**A crystal of required maximum zone-centre phonon frequency without LO shift, sought among crystals of space group P-4m2**

Which of 12 crystals of space group P-4m2 has a maximum zone-centre phonon frequency without LO shift of 159.3 cm⁻¹, within 20.0 cm⁻¹? The maximum zone-centre phonon frequency without LO shift is calculated for one candidate at a time with SevenNet-0 in SevenNet 0.13.0.

Values of the volume per atom from earlier calculations are given for each candidate in the table below.

```
candidate    volume per atom (Å³)
Gd2AuBi4                    29.28
Al2Ga4Sb3P3                 24.85
La2FeMoPb2                  25.77
HfNbO4                      11.24
NbCo3Rh3W                   13.48
ZrNbO4                      11.41
TiNbO4                      10.43
Al3CuAs2Se2                 22.85
NbSiC2                      12.38
Si3SnO8                     19.83
Co3Rh3WMo                   13.23
Gd2AuAs4                    22.26
```

For crystals of space group P-4m2, earlier calculations indicate that the maximum zone-centre phonon frequency without LO shift is mostly lower where the volume per atom is larger. The selection of candidates follows this trend.

The first candidate is TiNbO4, with a maximum zone-centre phonon frequency without LO shift of 553.2 cm⁻¹.

With the result above the target, Gd2AuAs4 follows, having a volume per atom of 22.26 Å³, which is larger. Its result is 160.0 cm⁻¹.

This crystal meets the target within the tolerance and is the one sought, found after two runs.